Calculations with PBEsol, performed with ABINIT, are used to establish at which strain along [11-20] under uniaxial stress the minimum direct gap of AlBN2 (P3m1) comes to 4.78 eV within 0.01 eV. The settings open to calculation are restricted to -3, -2, -1 and 0 %.

A first calculation is made at -2 %, giving 4.87 eV.

Because the value is too high and the direction of the required change is not yet known, a second calculation is performed at -3 %. The result is 4.78 eV.

The target of 4.78 eV is reached at -3 %, where 4.78 eV is found, and the search is concluded after two runs.